Which of 11 crystals of space group P3m1 that contain sulfur has a transverse speed of sound of 2.59 km/s, within 0.04 km/s? Candidates were calculated one at a time with PET-OMat-S in UPET. The candidates, with their mean nearest-neighbour distance from earlier calculations, were as follows.

```
candidate	mean nearest-neighbour distance (Å)
LiAlS2	2.24
Cd3Hg3TeS5	2.60
Zn5HgS6	2.37
ZnCd5Se3S3	2.56
Mg2Cd4Te3S3	2.63
ZnCd5Se4S2	2.59
Hg3SeS2	2.61
Cd3SeS2	2.59
LiNiSeS	2.42
MgCd2CuS4	2.44
Zn3SeS2	2.38
```

The choice was guided by earlier results for crystals of space group P3m1 that contain sulfur, in which a larger mean nearest-neighbour distance mostly went with a lower transverse speed of sound.

Cd3Hg3TeS5 came first and gave a transverse speed of sound of 1.59 km/s. Since the value fell short of the target, Zn3SeS2, with its smaller mean nearest-neighbour distance of 2.38 Å, was taken next, giving 2.67 km/s. From the last two results, a linear estimate placed the target near a mean nearest-neighbour distance of 2.40 Å. The candidate closest to this, LiNiSeS with 2.42 Å, gave 2.56 km/s. Its result matched 2.59 km/s within the tolerance, which made it the crystal looked for.